### Screening crystals of space group I-42d for a specified formation energy

A crystal with a formation energy of -0.5459 eV/atom, within 0.1000 eV/atom, was sought among 9 crystals of space group I-42d. The formation energy was calculated for one candidate after another with SevenNet-l3i5 in SevenNet 0.13.0.

From earlier calculations, the following values of mean nearest-neighbour distance are available for the candidates:

```
candidate	mean nearest-neighbour distance (Å)
AlCuO2	1.8756
Mg2SiO4	1.7498
CdSiSb2	2.6781
In2SnTe	2.8897
Mg2TiO4	1.8802
GaInP2	2.4420
AgGaS2	2.3797
ZnSiAs2	2.4159
GaCuSe2	2.4390
```

Among crystals of space group I-42d, earlier results indicate that the formation energy is mostly higher where the mean nearest-neighbour distance is larger. This served as a guide in the search.

The first calculation was done for Mg2TiO4 and gave a formation energy of -2.8355 eV/atom. Too low, so the search moved to a larger mean nearest-neighbour distance, choosing CdSiSb2 at 2.6781 Å. It gave 0.0641 eV/atom. From a straight line through the last two results, a mean nearest-neighbour distance of about 2.5102 Å would be needed. GaInP2, with 2.4420 Å, is the closest of those left and gave -0.3244 eV/atom. The last two results, joined by a straight line, reach the target at a mean nearest-neighbour distance of about 2.3074 Å. The candidate nearest to this, AgGaS2 (2.3797 Å), gave -0.5160 eV/atom. The search ended with AgGaS2: its value of -0.5160 eV/atom meets the target, after four runs.